# A search over biaxial strain in the (001) plane for a target density of ZrHf2VO8 (Cmmm)

We determine the biaxial strain in the (001) plane for which the density of ZrHf2VO8 (Cmmm) equals 7.243 g/cm³ within 0.020 g/cm³, and we do so by running MACE-MPA-0 calculations in MACE. Only the settings -3.6, -2.4, -1.2 and 0 % are open to us for calculations.

The first run, at 0 %, gives 7.029 g/cm³. The current value is too low, and stretching a crystal usually lowers its density. The next setting is therefore -2.4 %. It returns 7.241 g/cm³. This meets the target of 7.243 g/cm³ within the tolerance, and the search finishes after two runs.